**Finding a target band gap among crystals that contain indium**

We look for a band gap of 0.96 eV, within 0.06 eV, among 10 crystals that contain indium. Each candidate is calculated separately. The method is r2SCAN, the program VASP. Before these calculations, all structures had been relaxed with PBEsol. The mean atomic mass is already known for every candidate. The table lists it.

```
candidate,mean atomic mass (u)
YAl2InN4 (P4/mmm),39.21
In3Au3P2N2 (P4mm),102.53
AlIn2SbN2 (Imm2),67.73
InN (zinc blende),64.41
GaIn4Te5 (C2/m),116.70
In6AsP5 (C222),76.56
InTe (C2/m),121.21
Al3InAs4 (Cc),61.93
GaInCu2O4 (R-3m),46.95
AlIn6Sb5As2 (R3m),105.32
```

Earlier results for crystals that contain indium show a pattern. Those with a higher mean atomic mass mostly have a smaller band gap. We use this to choose the next candidate.

First we calculate GaIn4Te5. Its band gap is 0.00 eV.

The value is below the target. Next comes In6AsP5, whose mean atomic mass is lower at 76.56 u. The result is 0.95 eV.

That is close enough. In6AsP5 gives 0.95 eV, which matches the target of 0.96 eV.